We look for the biaxial strain in the (001) plane that brings the volume per atom of Mn3Fe2Ni5 (P4/mmm) to 12.22 Å³, within 0.01 Å³, calculating each setting with PBE in Quantum ESPRESSO. Only the settings -0.75, 0, +0.75 and +1.5 % are available, so the search is limited to these values.

First setting: 0 %. Result: 12.07 Å³. Because stretching a crystal usually gives it more volume and the current value is too low, the next setting to try is +0.75 %. This yields 12.15 Å³. A linear estimate based on the last two runs gives +1.41 %. Next is +1.5 %, the closest available setting, with a result of 12.22 Å³. That is within the tolerance, and the search ends after three runs.